### Search over thickness of a film with (100) faces for a specified mean nearest-neighbour distance of TiAl2 (Cmmm)

The aim is to find the thickness of a film with (100) faces that brings the mean nearest-neighbour distance of TiAl2 (Cmmm) to 2.744 Å, within a tolerance of 0.001 Å. The calculations are carried out with MACE-MPA-0 in MACE 0.3.16. No settings other than 3.9, 5.9, 7.9 and 9.8 Å could be computed in this series.

A first calculation was made at 9.8 Å. It gave 2.733 Å. Since the first run already sat at the end of the range and fell short of the target, the only settings left to test are on the opposite side. Setting 5.9 Å was taken next and gave 2.744 Å. The result agrees with the target of 2.744 Å within the tolerance, so no further runs are needed. The search took two runs.